## Biaxial strain in the (001) plane as a control parameter for the in-plane stress of SiGe5N8 (I-4)

This section determines which biaxial strain in the (001) plane brings the in-plane stress of SiGe5N8 (I-4) to -7.708 GPa within 0.800 GPa, using PBE in VASP. Calculations are available only at -3, -1.5, +1.5 and +3 %.

Beginning at +1.5 %, the calculation returns 4.121 GPa. So far the value is too high. It is known that more stretching needs more tensile stress. The next run accordingly used -3 % and obtained -7.379 GPa. The result is close enough to -7.708 GPa to lie within the tolerance, so the search stops here.